Which of 12 crystals of space group Cm has a maximum zone-centre phonon frequency without LO shift of 396 cm⁻¹, within 20 cm⁻¹? We calculate the maximum zone-centre phonon frequency without LO shift candidate by candidate with MACE-MPA-0 in MACE. The mean atomic mass is already known for every candidate. The table lists it:

```json
[
  {"candidate": "SiGe2PbSe5", "mean atomic mass (u)": 86.2},
  {"candidate": "Zn3CuO4", "mean atomic mass (u)": 40.5},
  {"candidate": "W2MoSi5Ge", "mean atomic mass (u)": 75.2},
  {"candidate": "Ga7SbAs7P", "mean atomic mass (u)": 72.8},
  {"candidate": "MgCu5O6", "mean atomic mass (u)": 36.5},
  {"candidate": "Si3Ge3SnC", "mean atomic mass (u)": 54.1},
  {"candidate": "Sc2AlInO6", "mean atomic mass (u)": 32.8},
  {"candidate": "SiGe2C3", "mean atomic mass (u)": 34.9},
  {"candidate": "CoNiSiS4", "mean atomic mass (u)": 39.1},
  {"candidate": "Al5SbAs5P", "mean atomic mass (u)": 55.2},
  {"candidate": "Zr2Hf4CN5", "mean atomic mass (u)": 81.5},
  {"candidate": "Y2ZrHfO7", "mean atomic mass (u)": 50.9}
]
```

Among crystals of space group Cm, a higher mean atomic mass has mostly gone together with a lower maximum zone-centre phonon frequency without LO shift in earlier results, and the search makes use of this.

The search opens with SiGe2PbSe5. Its maximum zone-centre phonon frequency without LO shift is 267 cm⁻¹. Too low. Next comes W2MoSi5Ge, with a lower mean atomic mass of 75.2 u. We obtain 387 cm⁻¹. This crystal matches the target of 396 cm⁻¹, and the search stops after two runs.